### Which of the crystals of space group Pm has the effective electron mass we want

I used PBE in Quantum ESPRESSO to find which of 9 crystals of space group Pm reaches an effective electron mass of 0.63 mₑ. The tolerance was 0.02 mₑ, and each run covered one candidate. I looked up the band gap for each candidate in earlier calculations. The table below lists them.

```
candidate     band gap (eV)
Al8As7P                 1.4
Mg2ZnCdO4               1.3
ZrSiGe3SnN8             1.4
Si2Ge3SnN8              2.0
HfSi4GeN8               2.8
ZnCd3Se2S2              0.6
ZrGe3O8                 2.9
Cd5HgSe3S3              0.4
Cs3TlPb4Br12            2.8
```

For crystals of space group Pm, earlier results link the two properties. Those with a larger band gap mostly have a larger effective electron mass. I picked candidates on that basis.

I started with Al8As7P, which gives 0.32 mₑ.

Too low, so I picked Cs3TlPb4Br12, whose band gap is larger at 2.8 eV. Its result is 0.64 mₑ.

That settles it, after two runs in total.